Screening the shear modulus of crystals that contain gallium

Which of 13 crystals that contain gallium reaches a shear modulus of 38 GPa, to within 2 GPa? Candidates are calculated in turn with PET-OMAD-S in UPET.

The table below lists the formation energy of every candidate, taken from earlier calculations.

| candidate | structure | formation energy (eV/atom) |
|---|---|---|
| Al3Ga3Sb2P4 | Cm | -0.3371 |
| Al4GaInAs2P4 | C2 | -0.4350 |
| Al4GaIn5Sb10 | Pm | -0.0834 |
| GaAg2BSeS3 | P1 | -0.3666 |
| AlGa2In3P6 | P31m | -0.2956 |
| TiAlGa | I4_1md | -0.4770 |
| AlGa3Sb3P | Pm | -0.1538 |
| AlGaBP3 | P3m1 | -0.2407 |
| AlGa4In3As8 | Pm | -0.2683 |
| GaIn5P6 | P31m | -0.2277 |
| Zn3GaN | Pm-3m | 0.3320 |
| GaBiSbP | Pmm2 | 0.0830 |
| YGa5N6 | P2/m | -0.4005 |

For crystals that contain gallium, earlier results link a higher formation energy with a lower shear modulus in most cases, which indicates where to look next.

The search opens with AlGa2In3P6, at 34 GPa.

Since the result falls short of the target, the next choice is Al3Ga3Sb2P4, whose formation energy of -0.3371 eV/atom is lower. It yields 38 GPa.

The search therefore ends here, with this crystal as the one sought.